Among 16 films that contain silicon, which one has an ionisation energy of 8.30 eV, to within 0.20 eV? Each candidate is calculated in turn with LDA, using VASP. Before these calculations, all structures were relaxed using PBEsol. Earlier calculations give the band gap of each candidate, as listed in the table below.

```
candidate,crystal structure,film,band gap (eV)
ZnSiCS(11-20),R3m,9.9 Å,0.99
Si3N4(0001),P6_3/m,7.3 Å,1.87
Si2GeSn(11-20),P3m1,"6.1 Å, H-capped",1.79
SiGeO4(110),I4_1md,8.6 Å,2.90
SiGeN2O(100),P2_1,19.2 Å,2.91
SiO2(100),P4_12_12,7.5 Å,5.43
TiSiO4(100),Pmn2_1,8.4 Å,2.17
SiGe(001),Pmma,"16.6 Å, H-capped",0.70
SiGe2Sn(11-20),R3m,"8.2 Å, H-capped",0.95
HfSiC2(11-20),R3m,9.8 Å,0.76
Th5Si5Se4O16(110),–,"13 Å, Se at the surface",1.50
Si5Ge(100),Imm2,"3.9 Å, H-capped",1.97
CsRbSiI5Br(010),Imm2,15.9 Å,0.23
ZrSiC2(11-20),R3m,9.9 Å,0.75
SiSnC2(11-20),R3m,10.0 Å,0.38
Si2GeC(010),Cm,6.8 Å,0.31
```

Earlier results for films that contain silicon show that those with a larger band gap mostly have a higher ionisation energy, and we use this to guide the choice.

For SiGe(001), the first candidate, the calculated ionisation energy is 4.70 eV. The result is below the target, so we move to a crystal with a larger band gap. We choose SiGeN2O(100) (2.91 eV), which gives 7.09 eV. Too low. A larger band gap should help, so SiO2(100) is next, with a band gap of 5.43 eV. It gives 8.31 eV. This is the crystal we were looking for, so the search stops here.